This entry tracks the search for the biaxial strain in the (0001) plane that brings the in-plane stress of WMoN2 (P-3m1) to -15.35 GPa, within 1.00 GPa, using PBE calculations in VASP. The available runs cover -2, -1, +1 and +2 %, and nothing in between or beyond.

Starting at +2 %, we get 12.07 GPa.

The value so far is too high. Since more stretching needs more tensile stress, the next setting to try is +1 %, which gives 6.24 GPa.

A straight line through the last two runs reaches the target at about -2.7 %. The nearest available setting is -2 %, which gives -14.93 GPa.

This lands within the tolerance around the target of -15.35 GPa, so no further runs are needed.

For reference, this is the full set of runs, in the order in which we made them.

| strain (%) | in-plane stress (GPa) |
|---|---|
| 2 | 12.07 |
| 1 | 6.24 |
| -2 | -14.93 |